Among 17 crystals that contain vanadium, which one reaches an entropy at 298 K of 23.7 J/(K·mol of atoms) within 0.5 J/(K·mol of atoms)? The entropy at 298 K is calculated for a single candidate at a time, using r2SCAN in VASP 6.6.1. The mean atomic mass needs no new calculation. The values for all candidates are these:

| candidate | structure | mean atomic mass (u) |
|---|---|---|
| V2Ga | I4/mmm | 57.20 |
| ScVO4 | Cmcm | 26.65 |
| VAl | Cmmm | 38.96 |
| V3Cr | Fm-3m | 51.21 |
| V2Al | I4/mmm | 42.96 |
| VCr3 | Fm-3m | 51.73 |
| VMo | Cmmm | 73.45 |
| V2Sn | I4/mmm | 73.53 |
| VMo | CsCl type | 73.45 |
| VGa | P4/mmm | 60.33 |
| VMo3 | Fm-3m | 84.70 |
| V3Mo | Fm-3m | 62.19 |
| VSe | WC type | 64.96 |
| VPt | Pmma | 123.01 |
| V2In | I4/mmm | 72.23 |
| VAlO4 | Cmcm | 23.65 |
| VInO4 | Cmcm | 38.29 |

To choose the next candidate, we rely on a trend seen in earlier results for crystals that contain vanadium: a higher mean atomic mass mostly comes with a higher entropy at 298 K.

The first candidate is VMo (CsCl type), and its entropy at 298 K comes out as 26.6 J/(K·mol of atoms).

The value is too high. VGa has a lower mean atomic mass, namely 60.33 u, so it comes next, giving 28.6 J/(K·mol of atoms).

With VGa, the result went away from the target, contrary to the rule of thumb. Clearly the mean atomic mass is not the whole story, but we continue. To bring the result down, we choose VInO4, whose mean atomic mass is lower at 38.29 u. The calculation gives 19.0 J/(K·mol of atoms).

A linear estimate from the last two results places the target near a mean atomic mass of 49.08 u. The closest remaining candidate is V3Cr, at 51.21 u, which gives 27.1 J/(K·mol of atoms).

The straight line through the last two results meets the target at a mean atomic mass of about 45.79 u, so V2Al, with 42.96 u, comes next. It gives 23.8 J/(K·mol of atoms).

The value agrees with the target within the tolerance, and the search is complete after five runs.